Choosing among crystals of space group P4mm by density

The task is to find, among 10 crystals of space group P4mm, a crystal whose density is 8.0 g/cm³. A deviation of 0.2 g/cm³ is allowed. The calculations use PBE+rVV10L in VASP, one crystal after another.

The mean atomic mass is known in advance for each crystal. Here are the values.

```
candidate	mean atomic mass (u)
In2SbAs	107
ZnCrGaFe	61
CoAsO3	36
Sr2HfTiO6	50
SrTiO3	37
SrZrBr2O2	62
Sr2TiPbO6	53
CoBiO3	63
ZnCrTlFe	94
ZnCrInFe	72
```

What do earlier results tell us? For crystals of space group P4mm, the density is mostly higher when the mean atomic mass is higher. We pick candidates with this in mind. Start with Sr2TiPbO6. Its density is 5.9 g/cm³. The value is below the target. The next candidate should have a higher mean atomic mass. We take ZnCrInFe, whose mean atomic mass is 72 u. The result is 7.9 g/cm³. This crystal meets the target of 8.0 g/cm³. We stop after two runs.